What pressure gives Rh (fcc) the wanted lattice parameter a

Aim of these runs: find the pressure at which the lattice parameter a of Rh (fcc) comes to 3.8003 Å within 0.0020 Å. Method: r2SCAN, program: GPAW 26.7.0. Runs are possible at 0, 2.5, 5, 7.5 and 10 GPa only, so I have to work with those points.

The first setting I try is 0 GPa. Result: 3.8216 Å. The value so far is too high. Since pressure usually shortens the lattice parameters, I moved to 2.5 GPa, which gives 3.8102 Å. A straight line through the last two runs reaches the target at about 4.7 GPa. The nearest available setting is 5 GPa, which gives 3.7993 Å. This is close enough to 3.8003 Å, and the search ends.

Below is each run from the steps above, kept in the order I carried them out.

```
pressure (GPa)   a (Å)
0               3.8216
2.5             3.8102
5               3.7993
```